Which pressure gives WS2 (P6_3/mmc) a lattice parameter a of 3.126 Å, to within 0.002 Å? Runs with rev-vdW-DF2 in Quantum ESPRESSO settle the question. For this task, you pick your runs from 0, 2, 4 and 6 GPa and from nothing else.

Run one uses 0 GPa and returns 3.171 Å.

The current value is too high. From physics we know that pressure usually shortens the lattice parameters, so 4 GPa is the sensible next choice. It yields 3.140 Å.

A straight line through the two latest points meets the target at roughly 5.8 GPa. At 6 GPa, the nearest setting, the result is 3.125 Å.

This lies within the tolerance, so the search stops.